### Crystals of space group P4/mmm that contain iodine screened by minimum direct gap

Among 8 crystals of space group P4/mmm that contain iodine, one with a minimum direct gap of 1.267 eV, within 0.005 eV, was sought. Each candidate was calculated in turn with PBEsol in the unnamed code.

The following table lists the mean atomic mass of each candidate, which was known before any calculation.

| candidate | mean atomic mass (u) |
|---|---|
| KTlPb2I6 | 142 |
| LaSc2S4I | 60 |
| RbTlPb2I6 | 147 |
| CsKPb2I6 | 135 |
| Ba2NaTlI6 | 126 |
| RbPbI2Br | 125 |
| NaTlPb2I6 | 140 |
| RbKPb2I6 | 130 |

The choice of the next candidate was guided by earlier results for crystals of space group P4/mmm that contain iodine: in these, a higher mean atomic mass was mostly found together with a larger minimum direct gap.

The search started from CsKPb2I6, which gave 1.201 eV. To raise the value, a higher mean atomic mass was needed. KTlPb2I6, with a mean atomic mass of 142 u, came next and gave 1.302 eV. From the last two results, a straight line pointed to a mean atomic mass of about 140 u. The remaining crystal closest to this was NaTlPb2I6, with 140 u. Its result was 1.266 eV. This was the crystal that had been looked for, and the search ended after three runs.